### Screening crystals of space group R-3 for a target lattice parameter a

Among 14 crystals of space group R-3, one was sought whose lattice parameter a came to 6.4079 Å, to within 0.0400 Å. The candidates were calculated one by one with rVV10, using the unnamed code. For every candidate, the mean atomic mass had been known beforehand. The values are given below.

| candidate | mean atomic mass (u) |
|---|---|
| AlCl3 | 33.33 |
| CdAsSe3 | 84.85 |
| Ag2ReCl6 | 68.29 |
| CrCl3 | 39.59 |
| Cu2ReCl6 | 58.44 |
| Na2ReCl6 | 49.43 |
| ZnGeSe3 | 74.98 |
| ZnSiSe3 | 66.08 |
| La2MgMnO6 | 45.31 |
| Au2ReCl6 | 88.09 |
| CrSiTe3 | 92.58 |
| MnGeTe3 | 102.07 |
| Ni2PtSe6 | 87.37 |
| FeCl3 | 40.55 |

The selection was guided by earlier results for crystals of space group R-3, in which the lattice parameter a was mostly larger where the mean atomic mass was higher.

The first candidate was Ag2ReCl6, whose lattice parameter a came out at 6.5628 Å.

Since the result was too high, the search moved to Cu2ReCl6, a crystal with a lower mean atomic mass of 58.44 u. Its value was 6.2611 Å.

By a linear estimate through the last two results, the target lay at a mean atomic mass of about 63.23 u. Of those not yet calculated, ZnSiSe3, at 66.08 u, came closest. It gave 6.4204 Å.

With this, the crystal in question had been found, and the search concluded.